# Finding the pressure that gives SiO2 (rutile) a chosen density

The question here is at which pressure the density of SiO2 (rutile) reaches 4.33 g/cm³, within 0.01 g/cm³. I answered it with PBEsol calculations in VASP 6.6.1. The set of possible settings is 0, 4, 8 and 16 GPa, and no others can be run.

At 16 GPa, the first run gives 4.44 g/cm³. So far the result is too high. Since pressure raises the density, the next setting should be 8 GPa. The run with 8 GPa gives 4.34 g/cm³. The result matches 4.33 g/cm³ within the tolerance. So the search stops after two runs.